Which of 11 crystals of space group P3m1 has a maximum zone-centre phonon frequency without LO shift of 734.61 cm⁻¹, within 20.00 cm⁻¹? To answer this, the candidates are calculated one at a time with PET-OMAD-S in UPET.

For each candidate, the volume per atom is already known from earlier calculations. The following table gives these values.

```
candidate    volume per atom (Å³)
B3P2N                        9.69
AlGaInSb3                   30.66
MgCd2S3                     23.99
Al2CS                       15.35
Al3Ga5As5N3                 17.98
ZnCdHgTe3                   32.26
Cu2AuBr3                    23.48
LuCuS2                      18.75
InAlSb2                     31.71
Si4Sn5Pb7                   33.18
AlSb2As3                    30.40
```

The choice is guided by earlier results. For crystals of space group P3m1, those with a larger volume per atom mostly show a lower maximum zone-centre phonon frequency without LO shift. The search starts with ZnCdHgTe3. It gives 179.02 cm⁻¹. Since this is too low, Al2CS is chosen next. Its volume per atom, 15.35 Å³, is smaller. It gives 724.06 cm⁻¹. This is the crystal that was looked for. The search ends here.